Target volume per atom for TiO2 (I4_1/amd): a search over biaxial strain in the (100) plane

The aim is to find the biaxial strain in the (100) plane at which TiO2 (I4_1/amd) has a volume per atom of 11.613 Å³, to within 0.020 Å³. I use SevenNet-l3i5 in SevenNet. I can run calculations only at the following settings: -3, -2, -1 and 0 %.

The first run, at 0 %, gives 11.732 Å³.

My current result is too high, and stretching a crystal usually gives it more volume. I therefore chose −1 % and obtained 11.604 Å³.

This meets the target within the tolerance, which ends the search after two runs.

Exactly 11.613 Å³ would lie at roughly −0.93 %, interpolating between runs.